# A Debye temperature target and a screen of crystals that contain lithium

To find a crystal among 10 crystals that contain lithium with a Debye temperature of 396.21 K (within 10.00 K), I calculated candidates one at a time using PBEsol in the unnamed plane-wave code. From earlier calculations, the volume per atom of each candidate is already known:

```json
[
  {"candidate": "LiPt7 (Fm-3m)", "volume per atom (Å³)": 14.6},
  {"candidate": "LiTaSe3 (R3c)", "volume per atom (Å³)": 21.3},
  {"candidate": "Ca2LiMg2B3N6 (Fmmm)", "volume per atom (Å³)": 11.2},
  {"candidate": "Sr6Li2SbAsO12 (R-3)", "volume per atom (Å³)": 13.4},
  {"candidate": "LiMg2InS4 (I-42m)", "volume per atom (Å³)": 22.5},
  {"candidate": "LiAlS2 (I-42d)", "volume per atom (Å³)": 19.6},
  {"candidate": "Li2In2SeS3 (C2)", "volume per atom (Å³)": 23.2},
  {"candidate": "Cs2LiGaHF5 (Cm)", "volume per atom (Å³)": 16.7},
  {"candidate": "LiGa3As2Se2 (P-4m2)", "volume per atom (Å³)": 22.8},
  {"candidate": "Li2NbVO6 (R-3)", "volume per atom (Å³)": 9.8}
]
```

The choice is guided by a trend seen in earlier results for crystals that contain lithium: a larger volume per atom mostly goes with a lower Debye temperature.

1. The first candidate is LiGa3As2Se2, and its Debye temperature comes out as 271.87 K.
2. To bring the value up, LiAlS2 is next, as its volume per atom is smaller (19.6 Å³). The result is 395.17 K.

This crystal matches 396.21 K within tolerance, which ends the search.